At what share of Zr replaced by Hf does the formation energy of Zr3Si3N8 (R3) reach -1.246 eV/atom, within 0.003 eV/atom? Calculations with PBEsol in VASP answer this question. The settings open to calculation are 0, 33.3, 66.7 and 100 %.

The first run, at 66.7 %, gives -1.283 eV/atom.

The value falls short of the target. To learn the direction, we try 0 %, which gives -1.246 eV/atom. This lies within the tolerance. The search ends here.